To determine the thickness of a film with (110) faces at which MgO (rock salt) attains a mean nearest-neighbour distance of 2.070 Å, within 0.003 Å, a series of PET-OMat-S calculations was carried out in UPET. Calculations are available only at 6, 8.9, 11.9 and 14.9 Å, so the search is confined to these settings.

A first run at 14.9 Å produces 2.083 Å. With the first run placed at one end of the range of settings and its result too high, the remaining candidates all lay on one side, and the following run, at 11.9 Å, gave 2.071 Å. That result falls within the tolerance, which brought the search to an end.